Target mean nearest-neighbour distance among crystals that contain copper

Target: a mean nearest-neighbour distance of 2.4713 Å ± 0.0100 Å, sought among 13 crystals that contain copper. Each candidate is a separate PET-MAD-S 1.6 calculation in UPET.

Each candidate's mean atomic mass, known in advance, is as follows.

| candidate | mean atomic mass (u) |
|---|---|
| CuRuWMo (Pmm2) | 111.1 |
| NiCu2O4 (I4_1/a) | 35.7 |
| AlCuAg (Imma) | 66.1 |
| CuAgIrRu (P3m1) | 116.2 |
| Na2CuCl3 (P-3m1) | 36.0 |
| YVCu2Si4 (P4mm) | 47.4 |
| ZrCu2P2 (P-3m1) | 56.1 |
| MgIn4CuS8 (F-43m) | 57.4 |
| In5CuS8 (F-43m) | 63.9 |
| InCuPdBi (P3m1) | 123.4 |
| Cu2HgSnSe4 (I-42m) | 95.3 |
| GaCuTeS (Pmm2) | 73.2 |
| InCuTe2 (R3m) | 108.4 |

Among crystals that contain copper, a higher mean atomic mass has mostly gone with a larger mean nearest-neighbour distance in earlier results. The search used this as a guide. The first candidate is GaCuTeS, with a mean nearest-neighbour distance of 2.3887 Å. The value is below the target, so Cu2HgSnSe4 is chosen for its higher mean atomic mass of 95.3 u. Its result is 2.4746 Å. That matches 2.4713 Å closely enough, so the search stops after two runs.